We looked for a minimum direct gap of 1.95 eV, within 0.10 eV, among 14 crystals of space group P-43m. One candidate at a time was calculated with HSEsol in VASP. Before these calculations, the structures were relaxed with PBEsol, which is a different method. The following table lists the mean atomic mass, which is known for every candidate.

```
candidate  mean atomic mass (u)
NbCu3S4                      51
In4Sb3P                     107
Mg4HfN4                      37
Ga4PN3                       44
Zr3TiSe8                     79
Mg4ZrN4                      27
Al4AsP3                      34
Al3InP4                      40
Ga3InP4                      56
Si5Ge3                       45
Mg4TiN4                      22
GaIn3Sb4                    113
Zr3TiO8                      37
In4SbAs3                    101
```

For crystals of space group P-43m, earlier results indicate that the minimum direct gap is mostly smaller where the mean atomic mass is higher. The choice of candidates follows this trend.

For the first candidate, Mg4ZrN4, the minimum direct gap came out as 4.01 eV. The last result exceeded the target. We therefore moved to a higher mean atomic mass and calculated Ga3InP4 (56 u), obtaining 2.02 eV. It is therefore the crystal that was looked for. The search required two runs.